Target: a band gap of 1.19 eV, within 0.02 eV, among 8 crystals of space group Cm that contain arsenic. Each candidate is calculated in turn with AM05 in SIESTA 5.4.2. Before these calculations, all structures were relaxed using PBEsol.

Each candidate's mean atomic mass is available beforehand, as listed here.

```
candidate,mean atomic mass (u)
Ga2AsP,61.3
Al3Ga3As5P,58.0
RbKY2Cd2As4,82.7
Al2Ga3InAs4N2,58.8
Al3Ga3AsP5,43.3
Al3Ga3As2P4,47.0
GaAlAs2,61.6
Al2GaAs2P,50.8
```

Earlier results for crystals of space group Cm that contain arsenic show that those with a higher mean atomic mass mostly have a smaller band gap. This guides the choice of candidates.

Al3Ga3As5P was calculated first and gives 1.40 eV. Too high. Moving to a higher mean atomic mass, the next candidate is GaAlAs2 (61.6 u), which gives 1.19 eV. Target of 1.19 eV met. This crystal is the one the search was after.